Pressure required for a target mean nearest-neighbour distance in ReMoS4 (P2_1/m)

The question here is at which pressure the mean nearest-neighbour distance of ReMoS4 (P2_1/m) reaches 2.385 Å, within 0.001 Å. Calculations with rev-vdW-DF2 in VASP are used to answer it. Only the settings 0, 2, 4 and 8 GPa can be used for the calculations.

The first run, at 0 GPa, gives 2.394 Å. So far the result is too high. It is known that pressure usually brings the atoms closer together, and this points to 2 GPa as the next setting. That run gives 2.389 Å. The straight line through the last two points crosses the target at about 3.6 GPa. Running at 4 GPa, the closest available setting, gives 2.385 Å. That result is close enough to 2.385 Å, and the search stops.